**Finding the uniaxial strain along z that gives GaSb (zinc blende) a chosen shortest interatomic distance**

This search looks for the uniaxial strain along z at which the shortest interatomic distance of GaSb (zinc blende) equals 2.678 Å, to within 0.001 Å. All runs are done with r2SCAN in the unnamed plane-wave code. A run can be set up at 0, +0.5, +1, +1.5, +2, +2.5 and +3 %, but not at any other setting.

The search starts at 0 %. The result is 2.655 Å.

So far the result is too low. It is known that stretching a crystal usually moves its atoms apart. This points to +1 % as the next setting, which gives 2.664 Å.

By a linear estimate from the last two runs, the target lies at about +2.56 %. The next run uses the nearest setting, +2.5 %, and gives 2.678 Å.

This is within the tolerance, and the search ends after three runs.